## Finding the strain along [010] under uniaxial stress that gives Ti3NbSi2Ge2 (Pmmm) a chosen mean nearest-neighbour distance

The question here is at which strain along [010] under uniaxial stress the mean nearest-neighbour distance of Ti3NbSi2Ge2 (Pmmm) reaches 2.5853 Å, to within 0.0006 Å. We answer it with PBEsol calculations in GPAW. The available settings are 0, +0.75, +1.5 and +2.25 %. Any answer therefore has to be one of these values.

To start, we try 0 %, which gives 2.5970 Å. With the starting setting at one extreme and its result too high, the remaining options all lay in one direction. Following that direction, +0.75 % was run next and gave 2.5928 Å. From a linear estimate based on the last two runs, about +2.09 % should reach the target. The closest setting available is +2.25 %, giving 2.5850 Å. The value is within the tolerance, which completes the search after three runs.